Screening crystals that contain indium for a target formation energy

The question addressed here is which of 9 crystals that contain indium has a formation energy of −1.40 eV/atom, within 0.07 eV/atom. The formation energy is calculated with PBEsol in SIESTA 5.4.2, one candidate at a time. The mean atomic mass of each candidate is already known and is listed below.

```
candidate  structure  mean atomic mass (u)
In2Co6CN       Fm-3m                  60.9
InHgH2O2          C2                  58.2
GaInBi2O6      P-6m2                  69.8
In2Ge2O7        C2/m                  44.3
In2Au2Sn       P-3m1                 148.5
GaIn2AsP2       P3m1                  72.7
In4Pd3        I4/mmm                 111.2
AlIn3O6           Cm                  46.7
ScInCu2O4       C2/m                  43.9
```

Within crystals that contain indium, earlier results show a higher formation energy mostly accompanying a higher mean atomic mass, which guides the selection.

1. A first calculation for AlIn3O6 yields −1.87 eV/atom.
2. With the value too low, GaInBi2O6 is chosen next for its higher mean atomic mass of 69.8 u. Its result is −1.45 eV/atom.

This crystal is the one looked for, and no further candidates need to be examined.